## Screening crystals of space group R-3m by Fermi velocity

Among 9 crystals of space group R-3m, which one reaches a Fermi velocity of 2.639 ×10⁵ m/s, within 0.200 ×10⁵ m/s? Calculations with optB86b-vdW in VASP go through them one at a time. Before these calculations, the crystal structures were relaxed with PBEsol. Here is the mean atomic mass of every candidate, which is known beforehand.

<table>
<tr><th>candidate</th><th>mean atomic mass (u)</th></tr>
<tr><td>RuRe</td><td>143.6</td></tr>
<tr><td>LiVSe2</td><td>54.0</td></tr>
<tr><td>Zn2TeSe</td><td>84.3</td></tr>
<tr><td>Ta2SiC</td><td>100.5</td></tr>
<tr><td>NaNiO2</td><td>28.4</td></tr>
<tr><td>Nb2SiC</td><td>56.5</td></tr>
<tr><td>Ti2SiC</td><td>34.0</td></tr>
<tr><td>LaPt2Si</td><td>139.3</td></tr>
<tr><td>Cd2TeSe</td><td>107.8</td></tr>
</table>

Earlier results for crystals of space group R-3m show that those with a higher mean atomic mass mostly have a higher Fermi velocity, which helps guide the choice.

For the first candidate, LaPt2Si, the calculated Fermi velocity is 6.186 ×10⁵ m/s.

Too high, so the next pick has a lower mean atomic mass. That is Nb2SiC, at 56.5 u, and it comes out at 4.888 ×10⁵ m/s.

The result is above the target. Moving to a lower mean atomic mass, we try NaNiO2 (28.4 u), which gives 1.352 ×10⁵ m/s.

Joining the last two results with a straight line suggests a mean atomic mass near 38.6 u. Among those left, Ti2SiC is nearest with 34.0 u. It comes out at 4.058 ×10⁵ m/s.

Result: no crystal found. The expected mean atomic mass is somewhere between 28.4 u and 34.0 u, going by the data so far and the rule used to pick candidates. No untried candidate lies in that interval. For reference, the closest value came from NaNiO2: 1.352 ×10⁵ m/s.